Suppose we need the maximum atomic spin moment of TaVSe5 (I4mm) to be 0.212 μB, to within 0.100 μB. At which pressure does that happen? Calculations with TPSS in VASP can tell us. As a preparation step, all crystal structures were relaxed with PBE. You cannot pick any value you like here. Runs are possible at 0, 1.5, 3 and 6 GPa, and at no other settings.

Our first try is at 0 GPa, and it gives 1.062 μB. At this point the search has one direction open: the first run used an end setting and its value was too high. So 3 GPa is next, and it gives 0.481 μB.

Since the last step helped but did not go far enough, we continue to 6 GPa, which yields 0.000 μB. Since 3 GPa and 6 GPa are neighbouring settings and their results lie on opposite sides of 0.212 μB, there is nothing in between to try, and neither result is within the tolerance. The best we can report is 6 GPa, with 0.000 μB. Linear interpolation between the two gives about 4.7 GPa as the point where the target would be reached.